## Choosing the biaxial strain in the (010) plane that gives Si3Ge5 (Pm) its target density

Find the biaxial strain in the (010) plane that brings the density of Si3Ge5 (Pm) to 4.204 g/cm³ within 0.009 g/cm³. Calculations use PBEsol in GPAW. The runs are restricted to -1, 0, +1 and +2 %, and no other settings are available.

We start at 0 % and obtain 4.265 g/cm³.
At present the value is too high. It is known that stretching a crystal usually lowers its density, so the search moves to +2 %. This gives 4.140 g/cm³.
A linear estimate from the last two runs puts the target near +1.0 %. We take the closest setting, +1 %, and obtain 4.201 g/cm³.
The result agrees with the target of 4.204 g/cm³ within the tolerance, so no further runs are needed.